How I found the pressure for a chosen band gap in NaCl (rock salt)

I wanted to find the pressure at which NaCl (rock salt) has a band gap of 5.26 eV, give or take 0.03 eV, and used LDA (VWN) in FLEUR MaX-R8.1 to get there. For the structures I used PBEsol relaxations done in advance, with a different method from the one used here. My runs are limited to 0, 2, 4 and 6 GPa, with nothing in between.

My first run was at 6 GPa, which gives 5.48 eV.

With the first run placed at one end of the range of settings and its result too high, all remaining candidates lie on a single side. Among them, 4 GPa comes next, and it gives 5.28 eV. Since this is within the tolerance, I ended the search here.